The aim here is to find the biaxial strain in its plane that gives PdTe2 (single layer) a maximum zone-centre phonon frequency without LO shift of 219.24 cm⁻¹, within 0.60 cm⁻¹. All runs use r2SCAN, in VASP 6.6.1. The calculations cover only the settings -2, -1, 0, +1 and +2 %.

The first setting is 0 %. It gives 216.62 cm⁻¹. The result is too low, but one run cannot show which way to move. A second run at +2 % gives 209.72 cm⁻¹. A linear estimate from the last two runs puts the target near -0.8 %. The closest available setting is -1 %, which gives 219.61 cm⁻¹. This lies close enough to the target of 219.24 cm⁻¹. The search stops after three runs.

Every run described so far appears in the table below, in the order in which it was done.

```
strain (%)  max. phonon at Γ, no LO shift (cm⁻¹)
0                                         216.62
2                                         209.72
-1                                        219.61
```